Looking through crystals of space group R3m for a set value of shear modulus

We are looking for a crystal with a shear modulus of 26.57 GPa, give or take 4.00 GPa, among 14 crystals of space group R3m. Each candidate is calculated in turn with PET-OMat-S, using UPET. For each candidate, the mean nearest-neighbour distance from previous calculations is listed below.

| candidate | mean nearest-neighbour distance (Å) |
|---|---|
| Zn3Cd2TeS4 | 2.45 |
| Al3CoNi | 2.51 |
| CuGeAsSe | 2.40 |
| CrWMoC2 | 2.06 |
| ZrTiNb2N4 | 2.20 |
| Ga4In4Bi3SbAs4 | 2.60 |
| In2B2SbAsN2 | 1.87 |
| ScAl2GaN4 | 2.10 |
| Al2Ga2SbAs3 | 2.52 |
| Fe2CoNi2 | 2.50 |
| Si3Ge7 | 2.43 |
| CaHfPN | 2.45 |
| HfTiC | 2.18 |
| BeCd4Te4Se | 2.69 |

The choice is steered by earlier results for crystals of space group R3m, in which mean nearest-neighbour distance and shear modulus mostly move in opposite directions, a larger mean nearest-neighbour distance going with a lower shear modulus. Starting with Si3Ge7: 48.73 GPa. Since that is too high, Ga4In4Bi3SbAs4 is run next for its larger mean nearest-neighbour distance (2.60 Å). It gives 23.46 GPa. That matches the target of 26.57 GPa. Search closed after two runs.